For NiSb2 (Pnnm), which biaxial strain in the (010) plane brings the density to 7.90 g/cm³, within 0.01 g/cm³? Each trial is a PBE calculation in VASP. The available settings are -1.5, -1, -0.5 and 0 %. There are no runs at any other setting.

We start at 0 %. That gives 7.75 g/cm³. The value so far is too low. Since stretching a crystal usually lowers its density, the next setting to try is −0.5 %, on the side that this points to. It gives 7.80 g/cm³. On a straight line through the last two results, the target sits at about −1.50 %. At −1.5 %, the nearest setting, we get 7.92 g/cm³. The results at −1.5 % and −0.5 % bracket the target. We try −1 %, which lies between them: 7.86 g/cm³. No available setting hits 7.90 g/cm³ within the tolerance. The two neighbours −1.5 % and −1 % bracket it, and of these −1.5 % is closer, at 7.92 g/cm³. Linear interpolation between them puts the target at about −1.33 %.